### Finding the share of Pd replaced by Ru that gives Pd (fcc) the wanted bulk modulus

I looked for the share of Pd replaced by Ru that brings the bulk modulus of Pd (fcc) to 206.52 GPa, within 7.00 GPa, using PBEsol in VASP. For reference, the setup only allows runs at 0, 25, 50, 75 and 100 %.

Starting at 100 %, the result is 343.84 GPa. That first value was too high, and because it came from the setting at the edge of the range, there's just one direction left to try. 50 % came next and gave 272.73 GPa.

Going by a straight line through the previous two points, the target should be near 3 %. At 0 %, the nearest setting on offer, the result is 205.14 GPa. So the answer is 0 %, where the value comes out at 205.14 GPa (206.52 GPa wanted), after three runs.